### Matching a target density within crystals of space group P-3m1

The aim is to find which of 8 crystals of space group P-3m1 has a density of 9.7 g/cm³ within 0.2 g/cm³. Calculations with PW91 in GPAW treat the candidates one after the other.

The following table gives the known mean atomic mass of each candidate.

| candidate | mean atomic mass (u) |
|---|---|
| BaCd2As2 | 102 |
| Ba2SrO3 | 68 |
| In3Pt2 | 147 |
| Al3Pt2 | 94 |
| BaMg2As2 | 67 |
| TiMoN2 | 43 |
| Ga3Pt2 | 120 |
| CdPb2Se3 | 127 |

In earlier results for crystals of space group P-3m1, crystals with a higher mean atomic mass mostly show a higher density. The search relies on this trend.

Our first calculation, for Ga3Pt2, gives 11.7 g/cm³. Since the result is too high, the next candidate has a lower mean atomic mass. Al3Pt2 (94 u) gives 9.6 g/cm³. The value matches the target of 9.7 g/cm³ within the tolerance, so this crystal ends the search after two runs.